Among crystals of space group R-3c: which crystal has the bulk modulus we need

Which of 11 crystals of space group R-3c has a bulk modulus of 201 GPa, within 6 GPa? We calculate the bulk modulus with PET-OMAD-S in UPET, one candidate at a time.

From earlier calculations, each candidate has a known volume per atom. The table collects them.

```
candidate  volume per atom (Å³)
CuAu2Sn3                  21.18
InF3                      15.31
NbAl5                     15.94
InBO3                     10.51
In2S3                     21.98
Al2S3                     17.09
In2Se3                    25.45
AlBO3                      7.94
LuBS3                     20.57
GaBO3                      8.61
Ga2O3                      9.72
```

To choose, we use what earlier results show for crystals of space group R-3c. Those with a larger volume per atom mostly have a lower bulk modulus.

First up is Al2S3, with a bulk modulus of 100 GPa.

That is too low. So next we pick a crystal with a smaller volume per atom: AlBO3, at 7.94 Å³. It gives 204 GPa.

The search is over after two runs: this crystal is the one we were looking for.